Which biaxial strain in the (110) plane gives KInTe2 (I4/mcm) the wanted volume per atom

For KInTe2 (I4/mcm), the biaxial strain in the (110) plane is varied until the volume per atom comes within 0.100 Å³ of 35.795 Å³. All runs use PET-MAD-S 1.6 in UPET. The settings that can be computed are 0, +1.5, +3 and +4.5 %.

The search starts at 0 %. The result there is 35.031 Å³. The value so far is too low. It is known that stretching a crystal usually gives it more volume. The next setting is therefore +3 %. It gives 36.529 Å³. The next setting comes from a straight line through the last two runs, which gives about +1.5 %. The nearest available choice is +1.5 %. The run there gives 35.816 Å³. That is within the allowed distance from 35.795 Å³. The search is complete.